# Tuning the lattice parameter a of ScGa3In2N6 (Cm) by share of Ga replaced by Al

The question for ScGa3In2N6 (Cm) is which share of Ga replaced by Al puts its lattice parameter a at 12.4190 Å, allowing 0.0100 Å either way. We find out with PBE calculations in VASP. Calculations were possible only at 0, 33.3, 66.7 and 100 %.

The search begins at 33.3 %, with a result of 12.3190 Å. Since the value is too low and one run leaves the direction open, we add a run at 0 %, giving 12.4159 Å. Since the result now agrees with the target within the tolerance, no further runs are needed.